Using UPET with PET-OMat-S, runs at several values of the strain along [0001] under uniaxial stress are made until the minimum optical phonon frequency of ThSi (P6_3/mmc) is within 0.7 cm⁻¹ of 59.5 cm⁻¹. Runs are available only at the following settings: -3, -1.5, 0, +1.5 and +3 %.

The first run, at 0 %, gives 61.6 cm⁻¹. The value is above the target, and a single run cannot tell the direction. A second run at -3 % gives 52.0 cm⁻¹. Since the target falls between the values at -3 % and 0 %, -1.5 % is tried next. The result is 59.2 cm⁻¹. The result lies within the tolerance, and the search is finished.